Out of 15 crystals that contain gallium, which one has a Fermi velocity of 11.138 ×10⁵ m/s within 0.400 ×10⁵ m/s? Candidates are calculated one at a time with SCAN in VASP 6.6.1 to answer this.

The candidates and their volumes per atom, as obtained in earlier calculations, are as follows:

```
candidate           volume per atom (Å³)
ZrGaNi2 (Heusler)                   13.8
AlGaCo2 (Heusler)                   11.2
Al2Ga (CdI2 type)                   16.4
GaIn (CsCl type)                    22.3
TiNbGa2 (Pmmm)                      15.8
AlGaNi2 (Heusler)                   11.6
GaPb (R-3m)                         25.7
Li2GaAu (F-43m)                     14.2
TiGa2 (P6/mmm)                      15.3
MgGa3 (Cu3Au type)                  17.4
GaPb (I-4m2)                        25.2
GaInSe2 (P4/mmm)                    23.0
TaGa2 (P6/mmm)                      15.6
GaRu (CsCl type)                    13.3
GaNi (CsCl type)                    11.8
```

Earlier results for crystals that contain gallium show that those with a larger volume per atom mostly have a higher Fermi velocity, which helps guide the choice of the next candidate.

For the first candidate, MgGa3, the calculated Fermi velocity is 13.686 ×10⁵ m/s.

That is too high, so the next candidate should have a volume per atom that is smaller: Li2GaAu, with 14.2 Å³. It gives 11.000 ×10⁵ m/s.

This is the one we were after, which ends the search after two runs.